Here we search among 13 films with (11-20) faces for an ionisation energy of 5.24 eV. A result within 0.07 eV counts as a match. We calculate the candidates one after another with LDA in SIESTA. These calculations did not relax the structures themselves. The structures had already been relaxed with PBEsol. Earlier calculations give us the band gap of every candidate. These values are collected in the following table.

\begin{tabular}{lrrr}
\hline
candidate & crystal structure & film & band gap (eV) \\
\hline
SnPbSeS(11-20) & R3m & 8.4 Å & 0.877 \\
AlBAsN(11-20) & R3m & 8.1 Å & 0.648 \\
InF3(11-20) & R-3c & 10.8 Å & 2.612 \\
Al2GaIn2As5(11-20) & R3m & 6.2 Å & 0.333 \\
Zn2SeS(11-20) & R3m & 3.9 Å & 3.088 \\
Al3In2SbAs4(11-20) & R3m & 6.3 Å & 0.342 \\
Sn5Se4S(11-20) & R-3m & 4.2 Å & 1.159 \\
TaNbAg2O6(11-20) & R-3 & 8.2 Å & 1.647 \\
MgZn2S3(11-20) & P3m1 & 7.7 Å & 2.898 \\
ScGa2InN4(11-20) & P3m1 & 5.0 Å & 0.986 \\
YCuTe2(11-20) & P3m1 & 6.4 Å & 0.601 \\
Al2InAsN2(11-20) & P3m1 & 3.5 Å & 1.826 \\
MgCdSe2(11-20) & P3m1 & 6.4 Å & 2.247 \\
\hline
\end{tabular}

Earlier calculations on films with (11-20) faces show a trend that guides our choice: crystals of this kind with a larger band gap mostly have a higher ionisation energy.

We begin the search with InF3(11-20). The result is 9.75 eV.

Since the value exceeds the target, the next candidate should have a smaller band gap. The calculation for Al3In2SbAs4(11-20), whose band gap is 0.342 eV, gives 5.24 eV.

This matches the target of 5.24 eV, so this crystal is the one we were looking for. The search took two runs.